For ZrCuSiAs (P4/nmm), the question is which biaxial strain in the (001) plane yields a density of 6.86 g/cm³ within 0.01 g/cm³. Calculations with PBEsol, carried out in VASP 6.6.1, provide the answer. It should be kept in mind that the calculations were restricted to -2, -1, 0, +1 and +2 %.

We begin at 0 %, where the calculation yields 6.79 g/cm³.

The current value is too low, and the physics offers a clear guide here: stretching a crystal usually lowers its density. Following this, the search turns to −1 %, where the value is 6.86 g/cm³.

The value falls within the tolerance, and the search stops here, having used two runs.